### Finding a wanted refractive index among crystals that contain tin

The question is which of 9 crystals that contain tin has a refractive index of 1.830, within 0.030. I calculated the refractive index for one candidate at a time, with r2SCAN in the unnamed plane-wave code. From earlier calculations we have the band gap for each candidate:

<table>
<tr><th>candidate</th><th>structure</th><th>band gap (eV)</th></tr>
<tr><td>ZrPtSn</td><td>half-Heusler</td><td>1.1</td></tr>
<tr><td>CsSnCl3</td><td>Pnma</td><td>3.5</td></tr>
<tr><td>SnSeS</td><td>I2_12_12_1</td><td>2.0</td></tr>
<tr><td>Si3GeSn2N8</td><td>Pm</td><td>2.5</td></tr>
<tr><td>ZrHfSn2O8</td><td>Pmm2</td><td>3.6</td></tr>
<tr><td>Si5SnN8</td><td>Pm</td><td>3.5</td></tr>
<tr><td>SiSn2N4</td><td>P2_1/m</td><td>1.5</td></tr>
<tr><td>Si3SnO8</td><td>C2</td><td>4.3</td></tr>
<tr><td>SiGe2SnO8</td><td>C2</td><td>3.7</td></tr>
</table>

For crystals that contain tin, earlier results link the two properties in opposite directions. Those with a larger band gap mostly have a lower refractive index. I picked candidates on that basis. The search began with SiGe2SnO8. That gives 1.661. The result is below the target. I moved to a crystal with a smaller band gap, CsSnCl3 with 3.5 eV. It comes out at 1.843. So this is the crystal that meets 1.830.